### Matching a required Fermi velocity within elemental crystals

The search covers 10 elemental crystals. Fermi velocity is calculated successively with r2SCAN-L in VASP until a value within 0.3 ×10⁵ m/s of 5.9 ×10⁵ m/s is found. The mean nearest-neighbour distance of each candidate is known from earlier calculations:

```
candidate  structure  mean nearest-neighbour distance (Å)
Ru               fcc                                 2.69
Rh               bcc                                 2.66
Ru               hcp                                 2.66
Ru               bcc                                 2.64
Ru              Fmm2                                 2.60
Ag               bcc                                 2.85
Sn          I4_1/amd                                 3.06
Li               fcc                                 3.00
Li              R-3m                                 2.99
Rh               fcc                                 2.71
```

Among elemental crystals, a larger mean nearest-neighbour distance has mostly gone with a higher Fermi velocity in earlier results, and the search uses this.

The search starts with Sn, which gives 12.2 ×10⁵ m/s. The result exceeds the target. The next choice, Rh (fcc), has a smaller mean nearest-neighbour distance of 2.71 Å and gives 5.8 ×10⁵ m/s. This crystal is the one that was looked for.